# Share of O replaced by Cl required for a given maximum gap near the Fermi level in SiGe2SnO8 (C2/m)

Task: find the share of O replaced by Cl at which SiGe2SnO8 (C2/m) has a maximum gap near the Fermi level of 1.9 eV (tolerance 0.1 eV). Calculations are run with LDA in GPAW. The crystal structures had been relaxed beforehand with r2SCAN. The available settings are limited to 0, 4.17, 6.25 and 12.5 %.

The search begins at 6.25 %, which gives 1.5 eV.

This is too low. The direction is not known from one run, so a second run is made at 0 %. It gives 1.9 eV.

This is within the tolerance, and the search ends.